## Notes on share of Cd replaced by Hg and the target Poisson's ratio of Cd5Te4Se (I-4)

The Poisson's ratio of Cd5Te4Se (I-4) should come to 0.3559 (tolerance 0.0010). The share of Cd replaced by Hg is varied, and each setting is calculated with PET-MAD-S 1.6 in UPET 0.3.1. We can set up runs at 20, 60, 80 and 100 % and at no other setting.

The first setting tried is 20 %, which gives 0.3527. First run used the outermost setting, and the value was too low. That leaves settings on one side only. Next: 80 %, which gives 0.3614. The last two runs, joined by a straight line, put the target near 42 %. Next is 60 %, the nearest available, with 0.3584. Search ends without a match. 20 % and 60 % are adjacent settings, and 0.3559 falls between their results. Neither is within the tolerance. The nearer one is 60 %, with 0.3584. Linear interpolation puts the target at about 42 %.

In the order they were carried out, the runs were as follows.

| share replaced (%) | Poisson's ratio |
|---|---|
| 20 | 0.3527 |
| 80 | 0.3614 |
| 60 | 0.3584 |